Selecting among lead-doped crystals by substitution energy

Among 9 lead-doped crystals, one with a substitution energy of 1.4 eV is wanted, to within 0.1 eV. The substitution energy is obtained for each candidate in turn with PET-OMAD-S+D3(BJ), using UPET.

The following table lists the distance to the site's neighbours of the candidates, drawn from calculations carried out earlier.

<table>
<tr><th>candidate</th><th>crystal structure</th><th>defect</th><th>mean distance to neighbours (Å)</th></tr>
<tr><td>Al5In2Sb6As</td><td>Cm</td><td>Pb-doped, cell of 28 atoms</td><td>2.869</td></tr>
<tr><td>GaIn2AsP2</td><td>P3m1</td><td>Pb-doped, cell of 24 atoms</td><td>2.680</td></tr>
<tr><td>Ga4AsN3</td><td>P-43m</td><td>Pb-doped, cell of 32 atoms</td><td>2.402</td></tr>
<tr><td>BiSb5Te6</td><td>P3m1</td><td>Pb-doped, cell of 36 atoms</td><td>3.115</td></tr>
<tr><td>BiSbTe2Se</td><td>R3m</td><td>Pb-doped, cell of 35 atoms</td><td>3.047</td></tr>
<tr><td>InAs</td><td>zinc blende</td><td>Pb-doped, cell of 32 atoms</td><td>2.710</td></tr>
<tr><td>Y2AlGaN4</td><td>P2/m</td><td>Pb-doped, cell of 32 atoms</td><td>2.289</td></tr>
<tr><td>InAgS2</td><td>I-42d</td><td>Pb-doped, cell of 32 atoms</td><td>2.693</td></tr>
<tr><td>Li2NbBiO6</td><td>R3</td><td>Pb-doped, cell of 70 atoms</td><td>2.183</td></tr>
</table>

For lead-doped crystals, previous results indicate that the distance to the site's neighbours and the substitution energy tend to move in opposite directions, a larger distance to the site's neighbours mostly accompanying a lower substitution energy. The next candidate is chosen with this in mind.

1. Beginning with Pb-doped Ga4AsN3, the result is 2.4 eV.
2. The value is too high. A crystal with a larger distance to the site's neighbours is taken next, Pb-doped GaIn2AsP2 (2.680 Å), and gives 1.4 eV.

The crystal sought has therefore been found, after two runs.